Which of 14 crystals that contain nitrogen has a mean nearest-neighbour distance of 2.395 Å, within 0.009 Å? Candidates are calculated one at a time, using PET-OMat-S in UPET.

The table below gives the known mean atomic mass of each candidate.

```json
[
  {"candidate": "HfNbN2", "structure": "Pmmn", "mean atomic mass (u)": 75},
  {"candidate": "Al3AsPN", "structure": "Imm2", "mean atomic mass (u)": 33},
  {"candidate": "Al2InSb2N", "structure": "I-4m2", "mean atomic mass (u)": 71},
  {"candidate": "Hf2Mo2CN3", "structure": "P-6m2", "mean atomic mass (u)": 75},
  {"candidate": "HfTaCN", "structure": "P3m1", "mean atomic mass (u)": 96},
  {"candidate": "Zr2Ti2CrN5", "structure": "Immm", "mean atomic mass (u)": 40},
  {"candidate": "Sc2TaNbN4", "structure": "P-6m2", "mean atomic mass (u)": 52},
  {"candidate": "NbN", "structure": "zinc blende", "mean atomic mass (u)": 53},
  {"candidate": "YSc2GaN4", "structure": "I4/mmm", "mean atomic mass (u)": 38},
  {"candidate": "TaNb3N4O4", "structure": "P1", "mean atomic mass (u)": 48},
  {"candidate": "Ca2ZnN2", "structure": "I4/mmm", "mean atomic mass (u)": 35},
  {"candidate": "HfMoN2", "structure": "P4/mmm", "mean atomic mass (u)": 76},
  {"candidate": "Zr2HfN3", "structure": "Cmcm", "mean atomic mass (u)": 67},
  {"candidate": "VFeN2", "structure": "P-4m2", "mean atomic mass (u)": 34}
]
```

Among crystals that contain nitrogen, a higher mean atomic mass mostly goes with a larger mean nearest-neighbour distance. Earlier results show this. The choice of candidate follows it.

1. The search starts with YSc2GaN4. The result is 2.196 Å.
2. The result is too low. Next is Al2InSb2N, with a higher mean atomic mass (71 u). It gives 2.390 Å.

This is the crystal that was looked for. The search took two runs.